Our goal was a lattice parameter c of 5.1317 Å, within 0.0050 Å, for NiSe (NiAs type). The question was which pressure gave this, and we found out by calculation with SCAN in GPAW 26.7.0. We restricted ourselves to 0, 2.5, 5 and 7.5 GPa, because no calculations could be carried out at any other setting.

Our first run was at 2.5 GPa. It gave 5.1680 Å. At this point the value was too high. We knew that pressure usually shortens the lattice parameters, so we chose 5 GPa as the next setting, on the side that this pointed to. It gave 5.1311 Å. Since this was close enough to the target of 5.1317 Å, no further runs were needed.